Search among crystals that contain caesium for a set minimum direct gap

We search 12 crystals that contain caesium for a minimum direct gap of 1.527 eV, allowing 0.200 eV. The minimum direct gap of each candidate is computed separately with r2SCAN in GPAW. The crystal structures had been relaxed with PBEsol before these calculations. The mean atomic masses of the candidates, known in advance, are:

| candidate | mean atomic mass (u) |
|---|---|
| CsYF4 (R-3m) | 49.63 |
| CsInO2 (P6_3/mmc) | 69.93 |
| Cs2HgTe2 (Pbam) | 144.32 |
| CsCaHfNbO6 (F-43m) | 54.04 |
| CsSbF6 (R-3) | 46.08 |
| CsNbF6 (R-3) | 42.48 |
| Cs5NaSe3 (P-62m) | 102.72 |
| CsRbSnI6 (F-43m) | 122.05 |
| Cs2NaLaCl6 (Fm-3m) | 64.04 |
| Cs2InAgBr6 (Fm-3m) | 96.79 |
| CsLiTa2O6 (Fm-3m) | 59.77 |
| CsRbGe2Br6 (Pm) | 84.31 |

In earlier results for crystals that contain caesium, the mean atomic mass and the minimum direct gap mostly moved in opposite directions, with a higher mean atomic mass matching a smaller minimum direct gap. This informs which candidate comes next.

The first candidate is CsRbGe2Br6, and its minimum direct gap comes out as 3.503 eV. Too high. The next choice is Cs5NaSe3, whose mean atomic mass of 102.72 u is higher, and its result is 1.639 eV. This is within the tolerance, so this crystal is the one sought.